The question is which strain along [0001] under uniaxial stress brings the mean nearest-neighbour distance of Si6SnC7 (R3m) to 1.8768 Å, within 0.0030 Å. Calculations with PET-MAD-S 1.6+D3(BJ) in UPET answer it. Runs are available only at -2.4, -1.2, 0, +1.2 and +2.4 %.

At +1.2 % the result is 1.9033 Å. Stretching a crystal usually moves its atoms apart. With the value too high, the next run uses 0 % and gives 1.8898 Å. A straight line through the last two runs reaches the target at about -1.2 %. The nearest available setting, -1.2 %, gives 1.8769 Å. The result lies within tolerance. Total: three runs.